At which strain along [0001] under uniaxial stress does the volume per atom of WN (WC type) come to 10.529 Å³, within 0.010 Å³? I settle this with optB88-vdW calculations in CP2K. I can run the calculations only at the following settings: 0, +1.5, +3 and +4.5 %.

The first run, at 0 %, gives 10.327 Å³. The last run left the value too low. Given that stretching a crystal usually gives it more volume, the next setting should be +3 %. With it I get 10.454 Å³.

Drawing a straight line through the last two runs puts the target at roughly +4.8 %. I take +4.5 %, the nearest available, and get 10.527 Å³. The result lies within the tolerance. I end the search after three runs.